This workflow looks for the share of Al replaced by In that brings the band gap of AlN (zinc blende) to 1.48 eV, with a tolerance of 0.30 eV. The calculations use revTPSS in VASP. The set of settings for which runs can be carried out is fixed to 0, 25, 50, 75 and 100 %.

The starting point is 25 %, and the result there is 2.35 eV. This is above the target, and a single run does not show which way to move, so a second run is made at 0 %. It gives 3.22 eV. A straight line through the last two runs reaches the target at about 50 %. The nearest available setting is 50 %, which gives 0.97 eV. Since 25 % and 50 % are neighbours among the available settings and their results bracket 1.48 eV without either being within the tolerance, no setting satisfies the search. The best available is 50 %, at 0.97 eV. Linear interpolation gives about 41 % for the target.